Finding the pressure that gives CsPt2Se3 (R-3m) a chosen density

This part searches for a value of the pressure that brings the density of CsPt2Se3 (R-3m) to 8.024 g/cm³. Results within 0.070 g/cm³ count as a match. The method is PBE, and the program is VASP. We were limited to runs at 0, 2, 4 and 6 GPa.

At 0 GPa, the first run gives 7.002 g/cm³. So far the result is too low. Since pressure raises the density, the next setting should be 2 GPa. The run with 2 GPa gives 7.563 g/cm³. The last two runs define a straight line. This line reaches the target at roughly 3.6 GPa. The run at the nearest setting, 4 GPa, gives 7.979 g/cm³. This result is within the tolerance of the target. The search ends here.